### Solving for biaxial strain in the (010) plane at a prescribed effective hole mass of LuYTa2O8 (P2)

The biaxial strain in the (010) plane is sought at which the effective hole mass of LuYTa2O8 (P2) comes to 2.092 mₑ, within 0.008 mₑ. The effective hole mass is calculated with SCAN in VASP. The crystal structures were relaxed beforehand with r2SCAN. The admissible settings are -2.4, -1.2, 0 and +1.2 %, and no others.

First run, at 0 %: 1.968 mₑ. Below the target, with no direction known from a single run. Run 2, at −1.2 %: 2.032 mₑ. Estimate (straight line, last two runs): −2.3 %. Available setting closest to it: −2.4 %, with 2.093 mₑ. This is close enough to the target, and the search ends here after three runs.